# Screening crystals that contain gallium for a given transverse speed of sound

The aim here is to find, among 9 crystals that contain gallium, one with a transverse speed of sound of 2.333 km/s to within 0.030 km/s. Each candidate is calculated in turn using MACE-MPA-0 in MACE 0.3.16. From earlier calculations, we have the following values of mean nearest-neighbour distance for the candidates.

```
candidate,structure,mean nearest-neighbour distance (Å)
La2GaNi8Cu,P-6m2,2.532
Ga5AsP3N,R3m,2.267
Al2Ga2In2SbAs5,C2,2.544
AlGa4Sb5,I-4,2.682
GaIn2N3,Cm,2.058
AlGaBAs3,C222_1,2.258
Ta2Ga,P6_3/mmc,2.697
BaGaGeH,P3m1,2.178
AlGaInP3,P3m1,2.412
```

Looking at earlier results for crystals that contain gallium, a larger mean nearest-neighbour distance usually comes with a lower transverse speed of sound. The search makes use of this. The first candidate is La2GaNi8Cu, with a transverse speed of sound of 2.566 km/s. That is too high, so we turn to a crystal with a larger mean nearest-neighbour distance: AlGa4Sb5, whose mean nearest-neighbour distance is 2.682 Å. It gives 2.241 km/s. With the result below the target, we try Al2Ga2In2SbAs5, whose mean nearest-neighbour distance of 2.544 Å is smaller. Its result is 2.353 km/s. That settles it: this is the crystal the search set out to find.